To determine at which share of Fe replaced by Co the bulk modulus of Ti2GaFe3 (P6_3/mmc) comes to 171.37 GPa (within 2.00 GPa), we performed a series of SevenNet-0 calculations with SevenNet. Runs can be carried out only at 16.7, 66.7, 83.3 and 100 %, with no intermediate settings.

At 16.7 %, the initial run returns 150.85 GPa.

With the first run placed at one end of the range of settings and its result too low, all remaining candidates lie on a single side. Among them, 83.3 % comes next, and it gives 171.07 GPa. The value is within the tolerance, which ends the search.